Electronic permittivity across crystals that contain magnesium: a search for a target value

Among 12 crystals that contain magnesium, we look for an electronic permittivity of 5.1 within 0.2, computing each candidate with PBEsol in Quantum ESPRESSO. We take the minimum direct gap of each candidate from earlier calculations and collect it in the table below.

```
candidate,minimum direct gap (eV)
MgTa2O6 (P4_2/mnm),2.977
MgTiO3 (R-3),3.648
MgSe2 (Pa-3),1.756
Mg3ZnSeS3 (Pmm2),2.524
MgZnSe2 (P-4m2),1.750
SrMg2As2 (P-3m1),1.530
MgBeSe2 (P3m1),2.558
MgO (rock salt),4.634
CsMgF3 (cubic perovskite),6.888
Mg3ZnS4 (Cmmm),1.402
Mg2GaAgSe4 (I-42m),1.328
CsKMgTe2 (P-4m2),1.542
```

Among crystals that contain magnesium, a larger minimum direct gap has mostly gone together with a lower electronic permittivity in earlier results, and the search makes use of this.

The first candidate is CsMgF3, and its electronic permittivity comes out as 2.5.

Too low. Next comes MgO, with a smaller minimum direct gap of 4.634 eV. We obtain 3.2.

This is too low, so we take a crystal with a smaller minimum direct gap next: MgTa2O6, whose minimum direct gap is 2.977 eV. It gives 5.1.

This crystal matches the target of 5.1, and the search stops after three runs.